We search 15 crystals that contain selenium for one with a band gap of 0.34 eV. A deviation of up to 0.05 eV is accepted. Each candidate is calculated in turn with revPBE in GPAW 26.7.0. The structures used here were not relaxed with the same method. Their relaxation had been done with LDA. For every candidate, the mean atomic mass is known beforehand. The following table gives it.

\begin{tabular}{lrr}
\hline
candidate & structure & mean atomic mass (u) \\
\hline
AuSe & C2/m & 137.97 \\
MnSe & Cmc2\_1 & 66.95 \\
Na2Li2TeSe & P4mm & 44.41 \\
Na2Ag2TeSe & P4mm & 78.05 \\
Mg3Cd4HgSe8 & Pm & 84.68 \\
Ti2TaNbSe8 & C2/m & 83.45 \\
ZnCdSe2 & R3m & 83.93 \\
Na2Au2TeSe & P4mm & 107.75 \\
ZnCd2SeS2 & Cm & 72.22 \\
TaNbAl2Se8 & C2/m & 79.97 \\
Na2Cu2TeSe & P4mm & 63.27 \\
GaGeSbSe4 & I-4m2 & 82.86 \\
Bi5SbTe5Se4 & Cm & 141.37 \\
TaNbV2Se8 & C2/m & 83.96 \\
Ga5SbTe5Se4 & Cm & 94.95 \\
\hline
\end{tabular}

Among crystals that contain selenium, a higher mean atomic mass mostly goes with a smaller band gap. Earlier results show this. We use it to choose the next candidate.

The first crystal tried is Na2Au2TeSe. The result is 0.00 eV. The result is too low. The search moves to a lower mean atomic mass. The next candidate is Ga5SbTe5Se4, at 94.95 u. It yields 0.00 eV. This result is too low. A crystal with a lower mean atomic mass is tried next. That is Ti2TaNbSe8, with a mean atomic mass of 83.45 u. It gives 0.00 eV. This is below the target. A lower mean atomic mass should help. MnSe has a mean atomic mass of 66.95 u, and its result is 1.21 eV. A straight line through the last two results puts the target at a mean atomic mass of about 78.81 u. Among the remaining candidates, Na2Ag2TeSe comes nearest, at 78.05 u. It gives 0.31 eV. The value meets the target of 0.34 eV. The search ends with this crystal.